The aim is to find the strain along [0001] under uniaxial stress that brings the band gap of GaIn3O6 (R3) to 1.253 eV, to within 0.005 eV. Calculations use RPBE in VASP. Geometries were relaxed with PBE before the runs reported here. The available settings are -2.4, -1.2, 0, +1.2 and +2.4 %, and runs are limited to these.

We start at 0 % and obtain 1.286 eV. That is too high, and one run does not show which way to go, so a second run follows at +2.4 %. It gives 1.208 eV. Next, a linear estimate: about +1.0 %. The nearest available setting is +1.2 %, and it gives 1.253 eV. The target of 1.253 eV is thus met within the tolerance after three runs.